A target ionisation energy among sheets that contain sulfur

Search among 9 sheets that contain sulfur for one with an ionisation energy of 7.3 eV, with a tolerance of 0.1 eV. The ionisation energy of each candidate is calculated in turn, with HSE06+D3(BJ) in VASP 6.6.1. Relaxation of the structures was done separately, with PBE+D3(BJ), ahead of these runs.

Earlier calculations already give the band gap of every candidate, listed below.

| candidate | form | band gap (eV) |
|---|---|---|
| GaS | turned 180°, S over a hollow | 2.9 |
| SnS2 | parallel, S over S | 2.3 |
| Bi2S3 | turned 180°, S over S | 1.6 |
| BiSbS3 | 2 layers | 1.1 |
| Sb4Se3S3 | 2 layers | 1.5 |
| Al2SeS | single layer | 2.9 |
| SnSeS | 2 layers | 1.5 |
| Bi2Se2S | turned 180°, Se over Bi | 1.0 |
| InS | single layer | 2.8 |

Earlier results for sheets that contain sulfur show that those with a larger band gap mostly have a higher ionisation energy. This guides the choice among the candidates.

First candidate: SnSeS, with an ionisation energy of 6.6 eV.

Since this falls short, a candidate with a larger band gap is chosen: SnS2 (2.3 eV), which returns 7.3 eV.

Close enough to 7.3 eV. This crystal is the one, found after two runs.